# Tuning the lattice parameter a of HfTa3O8 (R-3) by pressure

Using PBE in CP2K 2026.2, we look for the pressure at which the lattice parameter a of HfTa3O8 (R-3) comes to 7.2901 Å, with a tolerance of 0.0010 Å. Our runs are limited to the settings 0, 1.5, 3 and 4.5 GPa.

The first run, at 1.5 GPa, gives 7.2861 Å.

So far the result is too low. We know that pressure usually shortens the lattice parameters. This points to 0 GPa, which yields 7.2934 Å.

The search ends here without a setting that works. Between 0 GPa and 1.5 GPa the result crosses 7.2901 Å, but both values fall outside the tolerance. Of the two, 0 GPa comes closest with 7.2934 Å. A straight line between them hits the target at roughly 0.7 GPa.